## Locating a crystal of required band gap among crystals that contain hafnium

Among 11 crystals that contain hafnium we look for a crystal whose band gap is 5.252 eV to within 0.050 eV. Each candidate is calculated separately with HSE06+D3, using VASP. Values of volume per atom, known from earlier calculations, are as follows for each candidate.

```json
[
  {"candidate": "ZrHf3S8 (R-3m)", "volume per atom (Å³)": 23.3},
  {"candidate": "ZrHf4S10 (C2/m)", "volume per atom (Å³)": 22.8},
  {"candidate": "Hf2TiSe4S2 (C2/m)", "volume per atom (Å³)": 23.5},
  {"candidate": "HfS2 (R-3m)", "volume per atom (Å³)": 23.2},
  {"candidate": "HfS2 (CdI2 type)", "volume per atom (Å³)": 22.7},
  {"candidate": "Hf2TiSe5S (P3m1)", "volume per atom (Å³)": 24.0},
  {"candidate": "HfS3 (P2_1/m)", "volume per atom (Å³)": 20.6},
  {"candidate": "Zr3HfSe12 (Cm)", "volume per atom (Å³)": 24.1},
  {"candidate": "HfSe2 (CdI2 type)", "volume per atom (Å³)": 25.5},
  {"candidate": "HfW2O8 (P-3m1)", "volume per atom (Å³)": 16.7},
  {"candidate": "Hf2Sn2SeS7 (P3m1)", "volume per atom (Å³)": 23.5}
]
```

For crystals that contain hafnium, earlier results suggest that a larger volume per atom usually comes with a smaller band gap, so the choice follows that trend.

The search begins with Hf2TiSe5S, and the result is 0.584 eV.

The last value is too low. Choosing a smaller volume per atom leads to HfW2O8, with a volume per atom of 16.7 Å³, which gives 5.256 eV.

This crystal is the one sought, and the search ends.